For TaNbC2 (P-6), I searched for the biaxial strain in the (0001) plane that brings the density to 9.94 g/cm³ ± 0.02 g/cm³. All runs used PET-OMat-S in UPET. Only the settings 0, +0.8, +1.6 and +2.4 % are open to me for calculations.

Starting point: 0 %, result 10.06 g/cm³. So far the result is too high. It is known that stretching a crystal usually lowers its density. On that basis I continued with +1.6 %, which gave 9.81 g/cm³. A straight line through the last two runs reaches the target at about +0.77 %. The nearest available setting is +0.8 %, which gave 9.93 g/cm³. The result lies within the tolerance of the target, so no further runs are needed.